# MoN2 (P6_3/mmc): setting the minimum direct gap through the choice of pressure

The question is at which pressure the minimum direct gap of MoN2 (P6_3/mmc) reaches 2.265 eV, within 0.010 eV. I approached it with B3LYP calculations in VASP. These values refer to structures relaxed beforehand with r2SCAN. The available settings are limited to 0, 5, 10, 15 and 20 GPa, so the answer has to be taken from among these.

At 0 GPa, the calculation gives 2.056 eV. Since the starting point was an extreme setting and the result was too low, the search can only move in one direction. The next candidate is 10 GPa, and it yields 2.162 eV. Linearly, the target would be reached at about 19.7 GPa. The nearest setting available is 20 GPa, and it yields 2.258 eV. That is close enough to the target of 2.265 eV, and the search concludes after three runs.